The task is to find the biaxial strain in the (100) plane that brings the volume per atom of CdPd2Pt (C2/m) to 15.75 Å³, within 0.02 Å³. Each run is a PBEsol calculation in CP2K 2026.2. Runs are available only at 0, +0.75, +1.5 and +2.25 %.

The search starts at +1.5 %, which gives 16.03 Å³. At this point the value is too high. A known fact helps here: stretching a crystal usually gives it more volume. It points the search toward +0.75 %. The value for +0.75 % is 15.89 Å³. The last two runs define a straight line. That line hits the target at roughly 0.00 %. The run at 0 %, the nearest setting, gives 15.76 Å³. This meets the target within the tolerance. The search took three runs.